### Biaxial strain in the (001) plane and the volume per atom of SiGe2Pb (P-4m2)

The aim is to find the biaxial strain in the (001) plane at which the volume per atom of SiGe2Pb (P-4m2) reaches 26.14 Å³, within 0.03 Å³. Calculations with PET-MAD-S 1.6 in UPET are used to answer this. Because the runs were restricted to -1, -0.5, 0, +0.5 and +1 %, intermediate settings are not considered here.

The search begins at 0 %, where the result is 26.26 Å³. It is known that stretching a crystal usually gives it more volume. With the current value too high, the search therefore continues at -0.5 %, where the result is 26.13 Å³.

With this value inside the tolerance, no further runs are needed. From interpolation between the runs, a value of exactly 26.14 Å³ is expected at about -0.462 %.